### Finding a crystal with a chosen elastic constant C12 among crystals of space group P4/nmm that contain germanium

Which of 14 crystals of space group P4/nmm that contain germanium has an elastic constant C12 of 201.52 GPa, within 5.00 GPa? The elastic constant C12 is calculated with PBEsol in VASP 6.6.1, one candidate at a time.

The table below lists the formation energy for each candidate, taken from earlier calculations.

```
candidate  formation energy (eV/atom)
HfGeSe                          −1.03
ZrNiGe2                         −0.66
HfTiGe                          −0.45
ZrPtGe2                         −0.71
VSiGe                           −0.36
NiRuGe                          −0.14
NiIrGe                          −0.19
TaSiGe                          −0.38
WSiGe                           −0.23
ZrTiGe                          −0.50
TiVGe                           −0.63
MoSiGe                          −0.41
NiPtGe                          −0.42
ZrCoGe2                         −0.63
```

Among crystals of space group P4/nmm that contain germanium, a higher formation energy mostly goes with a higher elastic constant C12, according to earlier results. This helps us choose the next candidate. The first candidate is WSiGe, and its elastic constant C12 comes out as 125.87 GPa. This is too low, so we turn to a crystal with a higher formation energy: NiRuGe, with −0.14 eV/atom. It gives 235.72 GPa. Drawing a straight line through the last two points, we expect the target near a formation energy of −0.17 eV/atom. The closest remaining candidate is NiIrGe, at −0.19 eV/atom, which yields 204.85 GPa. This crystal meets the requirement, and we stop here after three runs.